Sought: the share of P replaced by As that gives GaInP2 (Pmc2_1) a volume per atom of 23.96 Å³, within 0.20 Å³. All runs were made with PBE+D3 in CP2K. No settings other than 0, 25, 50, 75 and 100 % were considered in the calculations.

The search is started at 0 %, where 23.22 Å³ is obtained.

The extreme setting used first gave too low a value. Consequently, only the settings on one side were left to be tried, and the run with 25 % followed, yielding 23.94 Å³.

The deviation from the target is within the tolerance. The search was therefore closed.